This search looks for the biaxial strain in the (001) plane that gives K3SbO4 (P-43n) a band gap of 4.445 eV, within 0.005 eV. All runs use HSE06 in VASP. The available settings are -4.5, -3, -1.5 and 0 %. No others can be run.

Run 1, at 0 %: 4.401 eV. An extreme setting was used for the first run. The value it gave was too low. The search can only move one way from there. -1.5 % came next. It gave 4.444 eV. The value is within the tolerance. The target was 4.445 eV. Runs made: two runs.